Matching a wanted band gap within crystals with the cubic perovskite structure

Which of 11 crystals with the cubic perovskite structure has a band gap of 2.5 eV, within 0.3 eV? The band gap is calculated for one candidate at a time with r2SCAN+D4 in the unnamed plane-wave code.

The search is guided by the mean atomic mass, which is known for each candidate and listed here.

```
candidate  mean atomic mass (u)
KNiF3                        31
CsSnI3                      126
RbCaF3                       37
TlCdF3                       75
RbZnF3                       42
BaZrO3                       55
CsPbCl3                      89
CsPbI3                      144
BaSnO3                       61
CsHgBr3                     115
BaLiF3                       40
```

Among crystals with the cubic perovskite structure, a higher mean atomic mass has mostly gone with a smaller band gap in earlier results. This trend guides the choice of candidates. For the first candidate, RbCaF3, the calculation gives 7.5 eV. To bring the value down, the next candidate should have a higher mean atomic mass. The choice is CsSnI3, at 126 u, which gives 0.4 eV. The last two results, joined by a straight line, meet the target at a mean atomic mass of about 100 u. Of the remaining crystals, CsPbCl3 (89 u) is closest. It gives 2.4 eV. The search is complete after three runs, because this crystal matches the target within the tolerance.